**Finding the biaxial strain in the (111) plane that gives Cr3Ge (Cu3Au type) a chosen density**

The biaxial strain in the (111) plane is varied until the density of Cr3Ge (Cu3Au type), calculated with PBEsol in VASP, lies within 0.007 g/cm³ of 8.076 g/cm³. Calculations are available only at -2.25, -1.5, -0.75 and 0 %.

Starting at 0 %, the value is 8.027 g/cm³. The value so far is too low. Since stretching a crystal usually lowers its density, the next setting is -0.75 %, which gives 8.080 g/cm³. This is within the tolerance, so the search ends after two runs.